Which biaxial strain in the (001) plane gives BaO (rock salt) a density of 5.944 g/cm³, within 0.020 g/cm³? Runs with r2SCAN+D4 in VASP 6.6.1 settle it. The search is limited to -2.4, -1.2, 0, +1.2 and +2.4 %, as runs at other settings are not possible.

The first run, at 0 %, gives 6.024 g/cm³. The current value is too high. It is known that stretching a crystal usually lowers its density. This points to +1.2 %, and the run there gives 5.931 g/cm³. This meets the target of 5.944 g/cm³ within the tolerance, and the search ends after two runs. Interpolation puts the exact value of 5.944 g/cm³ at about +1.03 %.